This protocol describes a search through 8 crystals that contain tellurium for a longitudinal speed of sound of 4.24 km/s, within 0.05 km/s. The candidates are calculated one by one with SevenNet at the SevenNet-0 level.

The following table gives, for each candidate, the volume per atom as found in earlier calculations.

| candidate | structure | volume per atom (Å³) |
|---|---|---|
| LuSc7Te | P-6 | 24.98 |
| Be4Te3O | P-43m | 17.49 |
| ZnCd2TeS2 | Imm2 | 27.16 |
| Cd8Te4Se3S | P3m1 | 32.60 |
| Cd2TeSe | P4/mmm | 26.52 |
| Cd3PbTe4 | R3m | 38.81 |
| MgHg2Te2S | Imm2 | 32.28 |
| FeTeO4F | C2/c | 14.87 |

Among crystals that contain tellurium, a larger volume per atom mostly goes with a lower longitudinal speed of sound, as earlier results show. We use this to choose which candidate to calculate.

The first candidate is Cd8Te4Se3S. Its longitudinal speed of sound comes out as 3.03 km/s. The result is below the target. We therefore choose a candidate with a smaller volume per atom, namely Be4Te3O (17.49 Å³), and obtain 4.21 km/s. That meets the target of 4.24 km/s, so the search stops with this crystal.